## Searching among point defects in crystals that contain titanium for a crystal with a chosen defect formation energy

The search covers 13 point defects in crystals that contain titanium and looks for a defect formation energy of 2.35 eV, allowing 0.10 eV. Candidates are calculated singly with PBE, using VASP. The table below lists the outward shift of the neighbours of each candidate, as known from earlier calculations.

<table>
<tr><th>candidate</th><th>crystal structure</th><th>defect</th><th>mean outward shift of neighbours (Å)</th></tr>
<tr><td>Ti3Ta3C4N2</td><td>P4mm</td><td>N vacancy (next to 2 Ta and 4 Ti), cell of 47 atoms</td><td>0.083</td></tr>
<tr><td>TiWC2</td><td>R-3m</td><td>Ti vacancy, cell of 27 atoms</td><td>0.029</td></tr>
<tr><td>TiNbCo4</td><td>F-43m</td><td>Ti vacancy, cell of 23 atoms</td><td>-0.042</td></tr>
<tr><td>ZrTi2Pb3O9</td><td>Pmm2</td><td>O vacancy (site 5 of 6), cell of 29 atoms</td><td>0.006</td></tr>
<tr><td>TiMnO3</td><td>R3c</td><td>Ti vacancy, cell of 39 atoms</td><td>0.330</td></tr>
<tr><td>HfTi2CN2</td><td>P3m1</td><td>Hf vacancy, cell of 23 atoms</td><td>0.074</td></tr>
<tr><td>BaSrTi2O6</td><td>P4mm</td><td>O vacancy (site 1 of 4), cell of 29 atoms</td><td>0.135</td></tr>
<tr><td>Ti2CoNiSi2</td><td>Pmn2_1</td><td>Ni-on-Ti antisite (site 2 of 2), cell of 24 atoms</td><td>-0.022</td></tr>
<tr><td>TiSn3Se2S6</td><td>Cm</td><td>S-on-Sn antisite (next to 5 S and 1 Se), cell of 24 atoms</td><td>-0.022</td></tr>
<tr><td>HfTi2GeO8</td><td>P2/m</td><td>Ge-on-Ti antisite, cell of 24 atoms</td><td>-0.040</td></tr>
<tr><td>Ti2SnPb3O9</td><td>Cmm2</td><td>O vacancy (next to 2 Ti), cell of 29 atoms</td><td>0.158</td></tr>
<tr><td>ZrHfTiN3</td><td>P3m1</td><td>Hf vacancy, cell of 23 atoms</td><td>0.096</td></tr>
<tr><td>ZrTiH2</td><td>Pmmm</td><td>Zr vacancy, cell of 31 atoms</td><td>-0.188</td></tr>
</table>

In earlier results for point defects in crystals that contain titanium, crystals whose outward shift of the neighbours is larger mostly have a defect formation energy that is higher, which serves as a guide for the selection. For the O vacancy in BaSrTi2O6, the first crystal calculated, the defect formation energy is 5.31 eV. Since the result lies above the target, a crystal with a smaller outward shift of the neighbours is taken next: the Zr vacancy in ZrTiH2, at -0.188 Å, which gives 2.28 eV. Since the result lies within the tolerance around the target of 2.35 eV, this crystal is the one sought, and the search is complete.